Finding a crystal with a given maximum zone-centre phonon frequency without LO shift among crystals that contain lithium

Which of 14 crystals that contain lithium has a maximum zone-centre phonon frequency without LO shift of 355.0 cm⁻¹, within 20.0 cm⁻¹? The maximum zone-centre phonon frequency without LO shift is calculated for one candidate at a time with PBE in VASP. Each candidate's mean nearest-neighbour distance is known from earlier calculations. The values are:

| candidate | structure | mean nearest-neighbour distance (Å) |
|---|---|---|
| LiAl3 | Cu3Au type | 2.846 |
| LiAg2Ge | Heusler | 2.785 |
| Li2Mg2Pb2O5 | P-3m1 | 2.226 |
| Li2Be2GeS | P4mm | 2.392 |
| Li2NbSbO6 | R-3 | 1.987 |
| Li4Br3Cl | Pm-3m | 2.713 |
| NaLiSi2 | Imm2 | 2.534 |
| LiInO2 | R-3m | 2.232 |
| LiSc2Ga2 | P4/mbm | 2.725 |
| NaLiTa2O6 | P4/mmm | 2.147 |
| Li2ScAlO4 | P-3m1 | 1.839 |
| Li2PbSbN | P4/mmm | 2.411 |
| Na3LiCl4 | P-43m | 2.528 |
| LiF | rock salt | 2.030 |

To decide which candidate to try, we use what is known about crystals that contain lithium. Earlier results show that those with a larger mean nearest-neighbour distance mostly have a lower maximum zone-centre phonon frequency without LO shift.

1. The first calculation is for LiAg2Ge and gives 297.3 cm⁻¹.
2. The value is short of the target, so a crystal with a smaller mean nearest-neighbour distance comes next. For Li4Br3Cl, with 2.713 Å, the result is 195.7 cm⁻¹.
3. The result for Li4Br3Cl moved away from the target, against the rule of thumb. So the mean nearest-neighbour distance does not decide everything. The search continues. To raise the result, we choose a smaller mean nearest-neighbour distance. The candidate Na3LiCl4 (2.528 Å) gives 295.4 cm⁻¹.
4. Linear estimate from the last two results: mean nearest-neighbour distance about 2.417 Å. The nearest remaining candidate, Li2PbSbN at 2.411 Å, gives 347.1 cm⁻¹.

This crystal meets the target of 355.0 cm⁻¹ within the tolerance. The search ends here, after four runs.